### A search among films that contain zirconium for a given ionisation energy

We searched among 10 films that contain zirconium for one with an ionisation energy of 5.75 eV, within 0.10 eV, calculating the ionisation energy with PBE in GPAW for one candidate at a time. The crystal structures used in these calculations had been relaxed beforehand with PBEsol. Values of the band gap for all candidates are available from earlier calculations and are listed below.

```
candidate       crystal structure                    film  band gap (eV)
ZrHf2O6(010)                    –  8 Å, Zr at the surface            1.9
ZrSiC2(10-10)              P6_3mc                  14.2 Å            0.2
ZrSiO4(100)                 I-4m2                   3.7 Å            3.8
ZrHfO4(010)                  Pmmn                   7.1 Å            3.5
ZrO2(100)                P4_2/nmc                   5.4 Å            2.5
Zr3Sn2O10(001)                  –  8 Å, Sn at the surface            1.5
ZrTiO4(100)                 I-4m2                   3.9 Å            3.5
ZrSe2(100)                 Pca2_1                  13.3 Å            0.8
ZrS2(010)                  P2_1/c                   9.5 Å            0.8
Zr3Hf2O10(001)                  –  8 Å, Hf at the surface            3.1
```

Among films that contain zirconium, earlier results indicate that a larger band gap is mostly accompanied by a higher ionisation energy. This relation was used to select the next candidate.

For the first candidate, ZrSiC2(10-10), we obtain an ionisation energy of 3.20 eV.

The value falls short of the target, and we therefore selected ZrO2(100), whose band gap of 2.5 eV is larger. Its calculation gives 4.68 eV.

As the value lies below the target, the search continued with ZrHfO4(010), which has a larger band gap of 3.5 eV and gives 5.77 eV.

The crystal thus meets the target of 5.75 eV within the tolerance and is the one the search was aimed at.